Calculations with PBEsol in SIESTA 5.4.2 were used to find the pressure that brings the density of MgSc2O4 (R3m) to 3.70 g/cm³ within 0.01 g/cm³. Calculations are available only at 0, 2.5, 5 and 10 GPa.

The first run, at 0 GPa, gives 3.48 g/cm³. Because pressure raises the density and the present value is too low, setting 5 GPa was taken next. It gave 3.60 g/cm³.

A straight line through the last two runs reaches the target at about 9.2 GPa. The nearest available setting is 10 GPa, which gives 3.70 g/cm³. This is within the tolerance, and the search ends after three runs.